# Search for the pressure that yields a target lattice parameter c in Sr2MgWO6 (I4/m)

A target lattice parameter c of 7.7946 Å for Sr2MgWO6 (I4/m), within 0.0100 Å, is approached by varying the pressure, with each run computed using PBE in VASP 6.6.1. Runs could be performed at 0, 5, 10 and 20 GPa only.

At 5 GPa, a value of 7.9710 Å is obtained.

10 GPa was tried next, because the value so far was too high and pressure usually shortens the lattice parameters. It gave 7.9020 Å.

From a straight line through the two most recent results, the target is expected at about 17.8 GPa. At 20 GPa, the nearest available setting, 7.7893 Å is obtained.

The tolerance is therefore satisfied, and the search was completed after three runs.

The runs are summarized below in chronological order.

```
pressure (GPa)   c (Å)
5               7.9710
10              7.9020
20              7.7893
```